The question is which of 13 crystals of four elements has a formation energy of -0.495 eV/atom, within 0.100 eV/atom. The formation energy was calculated for one candidate at a time, with MACE-MPA-0+D3(BJ) in MACE 0.3.16.

Listed here is the volume per atom of each candidate, as obtained in earlier calculations.

| candidate | structure | volume per atom (Å³) |
|---|---|---|
| GaInAsP | Cm | 24.38 |
| Ga3SbAsP | Cm | 23.77 |
| SbAs3Te4Se2 | Pm | 27.14 |
| TiZn2GeO6 | R3 | 10.30 |
| Sr2HfSnO6 | Fm-3m | 13.71 |
| Al6Sb4AsP | C222 | 26.06 |
| Lu2GaInO6 | P-3m1 | 13.38 |
| SnPbAsP | R3m | 31.92 |
| Al3InSb3As | R3m | 28.52 |
| ZnCdP2O7 | C2 | 11.67 |
| Al6SbAs3P2 | Cm | 22.61 |
| SbAsTe2Se | R3m | 27.83 |
| GaCu2BS4 | I-4 | 15.99 |

Earlier results for crystals of four elements show that those with a larger volume per atom mostly also have a higher formation energy, and this is used to guide the choice of candidates.

Starting with Lu2GaInO6, the result is -2.664 eV/atom. Too low, so SbAs3Te4Se2 was next, as its volume per atom of 27.14 Å³ is larger. The result was -0.095 eV/atom. A linear estimate from the last two results points to a volume per atom near 25.00 Å³. The closest remaining candidate is GaInAsP, at 24.38 Å³, which gives -0.235 eV/atom. The value is too high. Moving to a smaller volume per atom, the next candidate was Al6SbAs3P2, with 22.61 Å³, and it gave -0.406 eV/atom. With this result, the crystal sought has been found, after four runs.